Calculations with PET-OMAD-S in UPET 0.3.1 were used to find the biaxial strain in the (0001) plane that brought the density of Mg2AsI (R3m) to 3.205 g/cm³, within 0.010 g/cm³. Only the settings -3, -1.5, 0, +1.5 and +3 % were available for runs.

The first run, at -3 %, gave 3.459 g/cm³. Result too high. Because stretching a crystal usually lowers its density, the search moved to -1.5 %, which returned 3.402 g/cm³. A linear estimate placed the target at about +3.7 %. The run was made at +3 % instead, as the nearest possible setting, and gave 3.208 g/cm³. The result lay within the tolerance, so the search stopped there.